**Screening crystals of three elements for a target effective electron mass**

Which of these 11 crystals of three elements has an effective electron mass of 0.090 mₑ, within 0.020 mₑ? The effective electron mass is calculated with RPBE in SIESTA, one candidate at a time. The crystal structures were relaxed with PBEsol before these calculations.

Earlier calculations have already provided the band gap for all candidates. They are:

```
candidate        band gap (eV)
CdSnO3 (R-3)             1.267
In2AsP (Pm)              0.368
MgSnO3 (R-3)             2.878
Li8SeO3 (Pm-3m)          2.706
SrTiO3 (Imma)            1.969
Si4PbC5 (P3m1)           0.505
KBrO4 (I4_1/a)           3.143
SiGe3O8 (Immm)           2.209
Cd3Se2S (Imm2)           1.052
Na2LiS3 (Amm2)           0.597
SnSiO4 (C222_1)          3.143
```

The choice is guided by earlier results for crystals of three elements, where the effective electron mass is mostly larger when the band gap is larger. We start with CdSnO3, which gives 0.178 mₑ. The result is above the target, so the next candidate should have a smaller band gap. Cd3Se2S, with 1.052 eV, comes out at 0.101 mₑ. That fits, so the search stops with this crystal.